The aim is to find which of 13 crystals with the rock-salt structure has a minimum direct gap of 6.23 eV to within 0.20 eV. Candidates are taken one at a time and calculated with PBEsol in PySCF. All structures used here were first relaxed with r2SCAN. The mean atomic mass is known beforehand for all candidates and is given in the following table.

```
candidate  mean atomic mass (u)
LiCl                      21.20
NaH                       12.00
CsCl                      84.18
PbTe                     167.40
MgO                       20.15
AgCl                      71.66
RbCl                      60.46
CsI                      129.91
PbSe                     143.09
KF                        29.05
CsBr                     106.41
CaO                       28.04
RbI                      106.18
```

In crystals with the rock-salt structure, as earlier results show, the minimum direct gap mostly decreases as the mean atomic mass becomes higher. This served as our guide in the search.

We start with RbI, which gives 3.62 eV. Too low, so we move to a lower mean atomic mass. The candidate KF has 29.05 u and gives 6.18 eV. This crystal therefore meets the requirement, which completes the search after two runs.